A value of the share of La replaced by Y is looked for at which the lattice parameter b of LaScO3 (Pnma) lies within 0.01 Å of 8.06 Å. The calculations are done in SevenNet 0.13.0 with SevenNet-0. For this question, the settings at which runs can be carried out are 0, 25, 50, 75 and 100 %, and no others.

At 25 %, the first run gives 8.11 Å. Here the result lies too high. To find out which way to go, a second run is needed, and it is made at 75 %. A value of 8.03 Å is obtained. A straight line through the last two runs reaches the target at about 56 %. The nearest setting available is 50 %, where 8.06 Å is obtained. The required accuracy has been reached, and the search is finished with three runs.

For reference, every run made so far is given below, in order.

| share replaced (%) | b (Å) |
|---|---|
| 25 | 8.11 |
| 75 | 8.03 |
| 50 | 8.06 |